### Search over isotropic strain for a chosen shortest interatomic distance of SiC (P6_3mc)

For SiC (P6_3mc), the isotropic strain giving a shortest interatomic distance of 1.906 Å, to within 0.003 Å, was sought through a series of calculations with PBE in the unnamed code. The available settings were limited to 0, +0.75, +1.5, +2.25 and +3 %, and no runs were made at other values.

At 0 %, the starting point, the result was 1.893 Å. The result up to this point was too low. Because stretching the lattice lengthens the bonds, the setting was changed to +1.5 %. This gave 1.922 Å. A linear estimate from the last two runs gave about +0.67 %, and the calculation was therefore made at +0.75 %, the nearest setting, yielding 1.907 Å. The target of 1.906 Å was thereby met within the tolerance, and the search ended after three runs.